**Identification of a crystal with a specified band gap among crystals that contain germanium**

This record covers a search among 12 crystals that contain germanium for a band gap of 0.561 eV within 0.100 eV. The band gap of each candidate was calculated individually, using LDA in SIESTA. Before these calculations, all structures were relaxed with r2SCAN.

The mean atomic mass was known for each candidate in advance:

```
candidate	structure	mean atomic mass (u)
Ge2SiN4	R3m	33
GeO2	Pbca	35
Ti2SiGe	Pmc2_1	49
Li2GeO3	Cmc2_1	22
SiGeO4	P321	27
GeSn2N4	P2_1/m	52
SiGe2SnO8	Cmmm	35
Co3IrSi3Ge	R3	66
TiGeO4	I4_1/a	31
ZnGeO3	R-3	37
CaCu2GeTe4	I-4	94
Ge4SnTe2Se3	I4mm	90
```

The candidates were ordered using a trend found in earlier results for crystals that contain germanium: those with a higher mean atomic mass mostly had a smaller band gap. Run one was done for Ge4SnTe2Se3 and gave 0.345 eV. To bring the value up, a lower mean atomic mass was needed. GeSn2N4, at 52 u, was calculated and returned 0.527 eV. This crystal satisfied the criterion, and the search was closed.